We look for the share of Sb replaced by P that brings the transverse speed of sound of ScSb (rock salt) to 2.9 km/s, within 0.1 km/s, using PBEsol calculations in Quantum ESPRESSO. We can compute the crystal only at 0, 25, 50, 75 and 100 %.

The first run, at 50 %, gives 3.2 km/s. This exceeds the target. A second setting, 75 %, tells us more: it gives 3.7 km/s. Drawing a straight line through the two latest points puts the target near 35 %. At 25 %, the nearest setting we can use, the value is 2.9 km/s. The value falls inside the tolerance around the target, which ends the search after three runs.